The volume per atom of ZrHf2Nb2N5 (I4mm) and the biaxial strain in the (100) plane that delivers it

We set out to find which biaxial strain in the (100) plane gives ZrHf2Nb2N5 (I4mm) a volume per atom of 11.663 Å³, within 0.020 Å³, by calculating with PET-MAD-S 1.6 in UPET 0.3.1. Any answer has to come from a short list, since runs are available at -0.8, 0, +0.8 and +1.6 % and nowhere in between.

The first run, at 0 %, gives 11.427 Å³. So far the value is too low. Since stretching a crystal usually gives it more volume, the next setting to try is +0.8 %, which gives 11.543 Å³. A linear estimate from the last two runs points to roughly +1.63 %, so the next run is at +1.6 %, the nearest available, giving 11.660 Å³. That is within the tolerance, so the search stops here.